Among 11 crystals that contain indium, which reaches an elastic constant C13 of 75.50 GPa to within 3.00 GPa? UPET calculations with PET-OMat-S, one candidate at a time, will tell.

The candidates and their mean nearest-neighbour distances, as obtained in earlier calculations:

```
candidate     structure  mean nearest-neighbour distance (Å)
In2BSb2As          P3m1                               2.4798
Al4In2BiAs4P       P3m1                               2.5225
In3Ni6CuAg2       P-6m2                               2.5603
AlGaIn2Sb4         P3m1                               2.7591
GaInSb2             R3m                               2.7414
In2Ni2Au           P3m1                               2.6021
MgTiIn2N4         P-6m2                               2.0901
Y3In2N5            R-3m                               2.4078
In2NiSnO6         P-6m2                               2.0428
Mn3In2Co6Sb       P-3m1                               2.5609
In4SbAsP2           R3m                               2.6330
```

The mean nearest-neighbour distance serves as a guide here, since earlier results for crystals that contain indium show that a larger mean nearest-neighbour distance mostly comes with a lower elastic constant C13. The first candidate is In2Ni2Au, with an elastic constant C13 of 64.73 GPa. Too low, so next comes a crystal with a smaller mean nearest-neighbour distance: Al4In2BiAs4P, at 2.5225 Å. It gives 34.19 GPa. Against the rule of thumb, the value for Al4In2BiAs4P is further from the target. The mean nearest-neighbour distance is clearly not the whole story. Since that is too low, MgTiIn2N4, with a smaller mean nearest-neighbour distance of 2.0901 Å, is next. Result: 85.52 GPa. The result is above the target. We move to a larger mean nearest-neighbour distance and take Y3In2N5 (2.4078 Å), which gives 77.33 GPa. This is the crystal that was looked for. Total: four runs.